**On the electronic permittivity of crystals that contain silicon and the choice of a crystal with a set value**

Which of 9 crystals that contain silicon comes to an electronic permittivity of 4.168, within 0.060, was determined through successive PBEsol calculations in VASP 6.6.1, one candidate per run.

The table below lists the candidates together with their band gap, taken from earlier calculations.

| candidate | band gap (eV) |
|---|---|
| Mg4TiSiO8 (P3m1) | 4.522 |
| LiGaSiO4 (C2/m) | 3.537 |
| Li2SiO3 (Cmc2_1) | 5.154 |
| Ti3SiO8 (Cmmm) | 1.530 |
| Li4SiO4 (Cmcm) | 5.333 |
| LuScSi2O7 (C2) | 4.762 |
| SiO2 (C222_1) | 5.586 |
| YInSi2O7 (C2) | 3.621 |
| SiO2 (Pbcn) | 5.592 |

Among crystals that contain silicon, a larger band gap has in earlier results mostly gone with a lower electronic permittivity, which served as a guide in choosing the next candidate.

The initial candidate, SiO2 (C222_1), has a calculated electronic permittivity of 2.215. The value being too low, the search turns to YInSi2O7, which has a smaller band gap (3.621 eV). Its calculated value is 3.380. As the value is below the target, LiGaSiO4 is chosen next for its smaller band gap of 3.537 eV, and it gives 3.439. The result lies below the target, and the search moves to a smaller band gap. For Ti3SiO8 (1.530 eV) the calculation yields 6.974. The search ended without a match. Taken together, the results and the rule that guided the search place the sought crystal at a band gap between 1.530 eV and 3.537 eV, yet none of the remaining candidates falls within that interval. The closest value obtained was that of LiGaSiO4, at 3.439.